10 crystals of three elements are candidates. Target volume per atom: 18.5 Å³, within 0.7 Å³. Each is calculated in turn with PBE in VASP. Each candidate with its known mean atomic mass:

```json
[
  {"candidate": "TiSiTe3 (cubic perovskite)", "mean atomic mass (u)": 91.8},
  {"candidate": "Sn3Te2O (R-3m)", "mean atomic mass (u)": 104.6},
  {"candidate": "TiBrF3 (I4/mcm)", "mean atomic mass (u)": 37.0},
  {"candidate": "HfSi2O6 (I4/mmm)", "mean atomic mass (u)": 36.7},
  {"candidate": "CdHg2Se3 (I-4m2)", "mean atomic mass (u)": 125.1},
  {"candidate": "SrAlO4 (I4/mmm)", "mean atomic mass (u)": 29.8},
  {"candidate": "Be3Te2Se (F222)", "mean atomic mass (u)": 60.2},
  {"candidate": "SnPb2O3 (P-6m2)", "mean atomic mass (u)": 96.9},
  {"candidate": "Cd3SeS2 (I-4m2)", "mean atomic mass (u)": 80.1},
  {"candidate": "KTmI4 (R-3m)", "mean atomic mass (u)": 119.3}
]
```

In earlier results for crystals of three elements, the volume per atom is mostly larger when the mean atomic mass is higher. This is used to pick candidates.

1. First candidate: CdHg2Se3, volume per atom 30.5 Å³.
2. To bring the result down, Cd3SeS2 was tried, having a lower mean atomic mass of 80.1 u. It gives 27.4 Å³.
3. This is too high, so a crystal with a lower mean atomic mass is taken next: TiBrF3, whose mean atomic mass is 37.0 u. It gives 18.8 Å³.

This is the crystal sought, found after three runs.